The question is which biaxial strain in the (11-20) plane gives ZrMo2N3 (P6_322) a strain normal to the plane of −1.203 %, with a tolerance of 0.200 %. Runs with PET-OMat-S in UPET settle it. The setting must come from the list -2.4, -1.2, +1.2 and +2.4 %, as these are the only values at which a run is possible.

The first run, at −2.4 %, gives 2.683 %. The value so far is too high. Since a crystal that is stretched in a plane usually gets thinner across it, the next run moves to −1.2 %, which gives 1.229 %. Drawing a straight line through the last two results, we expect the target at about +0.8 %. The nearest setting we can use is +1.2 %, which yields −1.107 %. This meets the target −1.203 % within the tolerance and ends the search after three runs.